From a set of 12 crystals that contain tellurium, a crystal with a minimum direct gap of 0.476 eV, within 0.030 eV, is to be found. For this, LDA calculations in GPAW 26.7.0 with local orbitals are carried out on one candidate after another. All calculations used structures that had previously been relaxed with PBE+D3(BJ). The following table lists the candidates with their previously known mean atomic mass.

\begin{tabular}{lrr}
\hline
candidate & structure & mean atomic mass (u) \\
\hline
Sb2Te2S & R3m & 106.2 \\
Mo2TeSeS2 & Cm & 77.1 \\
Al4Te2SeS & Cm & 59.3 \\
BiAsTeSe2 & R3m & 113.9 \\
MoTeS & Cm & 85.2 \\
Mo2TeS3 & P3m1 & 69.3 \\
W2TeS3 & P3m1 & 98.6 \\
Mo4TeSeS6 & Pm & 65.2 \\
Mo4TeSe6S & Pm & 84.8 \\
W2TeS3 & Pmn2\_1 & 98.6 \\
WMoTeS3 & P3m1 & 83.9 \\
TeF4 & P2\_12\_12\_1 & 40.7 \\
\hline
\end{tabular}

In earlier results for crystals that contain tellurium, the mean atomic masses and minimum direct gaps mostly move in opposite directions: a higher mean atomic mass goes with a smaller minimum direct gap. The search draws on this.

The search starts with W2TeS3 (Pmn2_1), for which the calculation gives 1.138 eV.

Because the result lies above the target, the choice falls on a crystal with a higher mean atomic mass, namely BiAsTeSe2 (113.9 u). The calculated value is 0.375 eV.

On a linear estimate from the last two results, the target corresponds to a mean atomic mass of about 111.9 u. The nearest remaining candidate is Sb2Te2S, with 106.2 u. It gives 0.486 eV.

This lies within the tolerance, and the crystal is accordingly the one being looked for.